## The surface energy of films with (111) faces and the choice of a crystal

Among 12 films with (111) faces, we look for one whose surface energy is 1.20 J/m², to within 0.10 J/m². Each candidate is calculated in turn with PET-OMat-S, using UPET 0.3.1.

For each candidate, the mean nearest-neighbour distance is already known from previous calculations, and the table below gathers them.

| candidate | crystal structure | film | mean nearest-neighbour distance (Å) |
|---|---|---|---|
| Ba2Si(111) | antifluorite | 4.6 Å | 3.528 |
| Cu(111) | fcc | 4.1 Å | 2.545 |
| Fe(111) | bcc | 14.6 Å | 2.415 |
| NiW3(111) | Cu3Au type | 11.2 Å | 2.709 |
| Fe3Pd(111) | Cu3Au type | 8.6 Å | 2.557 |
| FePd3(111) | Cu3Au type | 9.0 Å | 2.647 |
| Li2Se(111) | antifluorite | 13.7 Å | 2.573 |
| CdPt3(111) | Cu3Au type | 11.5 Å | 2.819 |
| TiPt3(111) | Cu3Au type | 4.5 Å | 2.604 |
| Ni3Pt(111) | Cu3Au type | 4.2 Å | 2.490 |
| LiPd3(111) | Cu3Au type | 4.5 Å | 2.706 |
| Au(111) | fcc | 16.8 Å | 2.933 |

Among films with (111) faces, a larger mean nearest-neighbour distance has mostly gone together with a lower surface energy in earlier results, and the search makes use of this. We begin with Ni3Pt(111) and obtain 1.81 J/m². Too high. Following the rule of thumb, we choose NiW3(111), whose mean nearest-neighbour distance of 2.709 Å is larger, and find 2.72 J/m². With NiW3(111) the value moved the wrong way. The mean nearest-neighbour distance guides the search, but it does not decide everything, and we carry on. Since the value is too high, the next candidate is Ba2Si(111), with a larger mean nearest-neighbour distance of 3.528 Å. Its result is 0.28 J/m². The value falls short, so we pick Au(111), whose mean nearest-neighbour distance is smaller at 2.933 Å. It yields 0.62 J/m². The result lies below the target. We therefore turn to a crystal with a smaller mean nearest-neighbour distance, namely CdPt3(111) (2.819 Å), and obtain 1.13 J/m². With this, the crystal that matches the target of 1.20 J/m² has been found.